## Adjusting the strain along [100] under uniaxial stress to reach a required uniaxial stress of NaLuC4 (Cm)

For NaLuC4 (Cm), the strain along [100] under uniaxial stress is sought at which the uniaxial stress comes to 0.95 GPa (within 0.10 GPa). Calculations with PBE in CP2K were used for this. It should be kept in mind that calculations are possible at -2, -1, +1 and +2 % and at no other settings.

Starting at +1 %, the result is 0.42 GPa.

The value so far is too low. Since more stretching needs more tensile stress, the next run uses +2 %, which gives 1.00 GPa. With this, the tolerance is satisfied and the search was stopped.